The task: find the biaxial strain in the (001) plane at which WMo (Cmme) has an in-plane stress of 1.4 GPa, within 0.1 GPa. We calculate with SevenNet-0 in SevenNet 0.13.0. We restrict the search to -1.6, -0.8, +0.8 and +1.6 %, since these are the only settings at which a run is possible.

Our first setting is +1.6 %. It gives 1.8 GPa.

The last value is too high, and more stretching needs more tensile stress. So we step to +0.8 %, where the calculation returns 1.1 GPa.

The search ends without a match. Between the neighbouring settings +0.8 % and +1.6 % the result crosses 1.4 GPa, yet both miss the tolerance. +0.8 % gives the nearest value, 1.1 GPa, and the crossing lies at about +1.14 % by linear interpolation.